We sought the pressure at which the density of Si4Ge2SnC3 (P3m1) reaches 4.357 g/cm³ within 0.020 g/cm³, using GFN1-xTB calculations in tblite 0.8.0. Calculations are available only at the following settings: 0, 2.5, 5 and 10 GPa.

At 5 GPa, the calculation gives 4.448 g/cm³. Because pressure raises the density, a value that is too high indicates on which side the target lies. The next run was therefore made at 2.5 GPa and yielded 4.361 g/cm³. This lies within the tolerance of the target value, and the search therefore stops here.